This section determines the volume per atom that gives Ca (fcc) a pressure of 1.6 GPa, within 0.2 GPa, from revPBE calculations in VASP 6.6.1. The available settings are limited to 38.656, 40.413, 42.17, 43.361, 43.928, 45.685, 47.442 and 49.199 Å³.

A first run at 49.199 Å³ gives a value of −1.5 GPa. The current value is too low. Since a smaller volume means a higher pressure, the next run uses 43.361 Å³ and gives 0.2 GPa.

A linear estimate from the last two runs places the target near 38.55 Å³. We run the closest available setting, 38.656 Å³, and obtain 2.6 GPa. The last two runs define a straight line that meets the target at about 40.62 Å³. We therefore calculate at 40.413 Å³, the nearest option, which gives 1.6 GPa. The result meets the target of 1.6 GPa within the tolerance, so the search stops after four runs.